We run VASP with PBEsol at several values of the pressure until the mean nearest-neighbour distance of Mg2SiGeN4 (Pc) lies within 0.0010 Å of 1.8292 Å. Runs are possible only at 0, 2.5, 5 and 10 GPa, and the search therefore stays within this set.

At 0 GPa, the first calculation yields 1.8432 Å. The current value is too high. Since pressure usually brings the atoms closer together, the search moves to 2.5 GPa, which gives 1.8358 Å.

A straight line through the last two runs reaches the target at about 4.7 GPa. The nearest available setting is 5 GPa, and it gives 1.8289 Å. That meets the tolerance, so no further run is needed.